This section follows a search through 12 crystals that contain tin for a minimum direct gap of 0.683 eV, with a tolerance of 0.090 eV, where each candidate was calculated in turn with r2SCAN in GPAW 26.7.0.

The following table gathers the volume per atom of the candidates, taken from earlier calculations.

```
candidate     structure  volume per atom (Å³)
CsSnIBr2           Amm2                  42.2
Si3SnC4           P-43m                  11.6
Si4SnC5            P3m1                  11.4
SnPb2Se3         I4/mmm                  28.7
HfNiSn     half-Heusler                  18.7
Si3Sn               R3m                  23.5
Si5Sn              P3m1                  22.4
Ti2SnPbO6          P4mm                  13.4
SnPbSeS            Amm2                  26.9
ZrHfSnO6           P3m1                  10.9
SiSn              P-6m2                  27.1
Si2GeSn           P-4m2                  24.2
```

Earlier results for crystals that contain tin show that those with a larger volume per atom mostly have a smaller minimum direct gap, and this guided the choice of candidates.

The search begins with Si4SnC5, which gives a minimum direct gap of 2.662 eV. Since the result lies above the target, the next candidate has a larger volume per atom. It is SiSn, at 27.1 Å³, and it gives 0.405 eV. From a straight line through the last two results, the target should lie at a volume per atom of about 25.2 Å³. Among the remaining crystals, Si2GeSn, at 24.2 Å³, is closest and gives 0.487 eV. Drawing a straight line through the last two points gives a volume per atom of roughly 17.3 Å³ for the target, and the nearest remaining candidate, HfNiSn (18.7 Å³), yields 1.418 eV. A straight line through the last two results puts the target at a volume per atom of about 23.0 Å³. Of the candidates left, Si3Sn comes nearest, at 23.5 Å³, and it gives 0.645 eV. The value is close enough to 0.683 eV to identify this crystal as the one sought, after five runs.